The goal is a crystal with an effective hole mass of 0.17 mₑ, within 0.01 mₑ, from a pool of 11 crystals that contain magnesium. Calculations with PBEsol+D3(BJ), run in GPAW, check the candidates one by one. The structures themselves come from an earlier relaxation with PBEsol.

The table shows the minimum direct gap for every candidate, taken from earlier calculations.

```
candidate,structure,minimum direct gap (eV)
MgZn2Te3,P3m1,1.3
MgCdSeS,P3m1,1.6
NaLaMg4P4,P2/m,0.9
MgCd2Se3,Imm2,1.1
MgZnSe2,R3m,1.5
MgCd2Te3,Imm2,1.2
MgZn2CdS4,P3m1,1.6
MgZn2Se3,P3m1,1.4
MgZn2BeTe4,P3m1,1.6
NaLaMg4Bi4,P2/m,0.5
Li6MgF8,Fm-3m,8.4
```

A pattern from earlier results for crystals that contain magnesium helps here: those whose minimum direct gap is larger mostly have an effective hole mass that is larger. The first candidate is MgZn2Te3, with an effective hole mass of 0.24 mₑ. The value is above the target, so the next choice is MgCd2Se3, with a smaller minimum direct gap of 1.1 eV, and it gives 0.28 mₑ. Here the rule of thumb fails: MgCd2Se3 takes the result away from the target. Clearly the minimum direct gap is not the whole story, and the search goes on. Since the result is too high, the search turns to NaLaMg4P4, whose minimum direct gap is smaller at 0.9 eV. Its result is 0.36 mₑ. Contrary to the rule of thumb, NaLaMg4P4 lands further from the target, a sign that minimum direct gap alone does not decide the outcome. We go on. Since the result is too high, the search turns to NaLaMg4Bi4, whose minimum direct gap is smaller at 0.5 eV. Its result is 0.17 mₑ. The value lies within the tolerance, which makes this crystal the answer to the search.